Among 14 crystals that contain calcium, which one has a density of 2.3 g/cm³, within 0.1 g/cm³? We calculate the density one candidate at a time with r2SCAN in GPAW. To guide the choice, this is the mean atomic mass of every candidate, already known:

```
candidate           mean atomic mass (u)
CaHfAl2O6 (P4/mmm)                  36.9
BaCaZrHfO6 (I-4)                    54.3
CaMnO3 (Pnma)                       28.6
CaCN2 (P6_3/mmc)                    20.0
CaF2 (rutile)                       26.0
CaGe6N8 (Imm2)                      39.2
RbKCa2F6 (Fm-3m)                    31.9
SrCaZrSnO6 (F-43m)                  43.4
Ca4Cl5F3 (P-43m)                    32.9
CaZnO2 (Cmmm)                       34.4
CaPb2P2 (P-3m1)                    103.3
Ca2LaPC (P4mm)                      52.4
CaSiO3 (R-3c)                       23.2
CaBr2 (fluorite)                    66.6
```

Among earlier results for crystals that contain calcium, those with a higher mean atomic mass mostly have a higher density, so that is what guides the choice here.

We start with CaHfAl2O6, and its density comes out as 6.3 g/cm³. The result is too high, so a crystal with a lower mean atomic mass comes next: CaCN2, with a mean atomic mass of 20.0 u. It gives 2.3 g/cm³. With that result, close to 2.3 g/cm³, this crystal is the one the search was looking for.